The search covers 14 crystals that contain titanium. Goal: a density of 6.3 g/cm³, within 0.2 g/cm³. Each candidate is run separately with PBEsol in VASP 6.6.1. Each candidate comes with a known mean atomic mass, as follows:

| candidate | mean atomic mass (u) |
|---|---|
| Ti2AlC (R-3m) | 33.7 |
| Zr2HfTiO8 (C222) | 44.7 |
| TiAl2PbO6 (I-42m) | 40.5 |
| Mg2HfTiO6 (R3) | 37.1 |
| Zr2HfTiO8 (R3m) | 44.7 |
| Ba2ZrTiO6 (Fm-3m) | 51.0 |
| Hf2TiNbN4 (I-4m2) | 69.2 |
| TiCo4Ge (P-6m2) | 59.4 |
| SrTi2GeO6 (P4/mmm) | 35.2 |
| Ti3GeO4 (Imm2) | 35.0 |
| ZrTiVSi3 (Amm2) | 45.7 |
| HfTiZnPd (P4mm) | 99.5 |
| ZrTiNi2 (Heusler) | 64.1 |
| TiIrSi2 (P2_1/m) | 74.1 |

The choice rests on earlier results for crystals that contain titanium. There, the density is mostly higher where the mean atomic mass is higher.

To begin, Zr2HfTiO8 (C222) was calculated. It gives 5.6 g/cm³. The last result is below the target, so the search moves to a higher mean atomic mass. Ba2ZrTiO6, with 51.0 u, gives 6.3 g/cm³. That matches 6.3 g/cm³ within the tolerance, so this is the crystal.